**Selecting from crystals of two elements by volume per atom**

We search 9 crystals of two elements for a volume per atom of 30.3 Å³, within 2.0 Å³, with one PBE calculation in the unnamed code per candidate. The table gives the known mean atomic mass of each candidate.

\begin{tabular}{lrr}
\hline
candidate & structure & mean atomic mass (u) \\
\hline
Cs4Au & Im-3m & 145.72 \\
PbS & I4/mmm & 119.63 \\
Fe3Co2 & P6\_3/mmc & 57.08 \\
AlN & C2 & 20.49 \\
NaW & P6/mmm & 103.42 \\
CsIn & Cmcm & 123.86 \\
AuW3 & Fm-3m & 187.12 \\
Fe2Rh & P6/mmm & 71.53 \\
Ge4P3 & Pm-3m & 54.78 \\
\hline
\end{tabular}

For crystals of two elements, earlier results indicate that the volume per atom is mostly larger where the mean atomic mass is higher. This guides the choice.

1. For the first candidate, CsIn, the volume per atom is 55.1 Å³.
2. Too high. The next candidate has a lower mean atomic mass: Fe2Rh, at 71.53 u, gives 12.1 Å³.
3. From the last two results, a straight line suggests a mean atomic mass of about 93.68 u. NaW, with 103.42 u, is nearest among the rest and gives 19.5 Å³.
4. Since the result is too low, we turn to a higher mean atomic mass and take PbS (119.63 u). It gives 27.1 Å³.

After four runs, the search (target: 30.3 Å³) ended without a match. The results and the guiding rule point to a mean atomic mass between 119.63 u and 123.86 u, yet no remaining candidate lies in that interval. The closest result was 27.1 Å³, for PbS.